## Searching crystals that contain selenium for a given longitudinal speed of sound

Among 13 crystals that contain selenium I want to find one with a longitudinal speed of sound of 3.815 km/s, within 0.090 km/s. The longitudinal speed of sound is computed with PET-MAD-S 1.6 in UPET for one candidate after another. The table below lists the mean atomic mass of each candidate, which is already known.

```
candidate,mean atomic mass (u)
Zn2Cd2TeSe2S (P3m1),84
Hg6Se5S (P3m1),136
CuAg2AsSe4 (Ama2),84
Pb2SeS (P3m1),131
Zn3HgTe2Se2 (P3m1),101
ZnSe (zinc blende),72
Bi4SeS3I4 (Pm),127
CdHgSeS (P3m1),106
Cs3KSe6 (Cm),91
Hg4Te3Se (P-4m2),158
Zn4AlGaAg2Se8 (Amm2),75
Mg5HgTe4Se2 (P3m1),83
Mg4CdSe4S (Imm2),56
```

For crystals that contain selenium, I know from earlier results that the longitudinal speed of sound mostly falls as the mean atomic mass rises. Where I need a lower longitudinal speed of sound, I pick a candidate whose mean atomic mass is higher.

The first candidate is CdHgSeS. It gives 3.347 km/s.

That is too low, so I turn to a crystal with a lower mean atomic mass: Cs3KSe6, at 91 u. It gives 2.246 km/s.

With Cs3KSe6 the value went the wrong way, contrary to the rule of thumb. Clearly the mean atomic mass does not decide everything, and the search continues. Since the value lies below the target, I choose a crystal with a lower mean atomic mass. This is Mg4CdSe4S (56 u), which gives 4.538 km/s.

A straight line through the last two results puts the target at a mean atomic mass of about 67 u. Of the crystals left, ZnSe comes nearest, at 72 u, and it gives 4.375 km/s.

Since the value lies above the target, I choose a crystal with a higher mean atomic mass. This is Zn2Cd2TeSe2S (84 u), which gives 3.835 km/s.

That is within the tolerance, so this is the crystal I was looking for.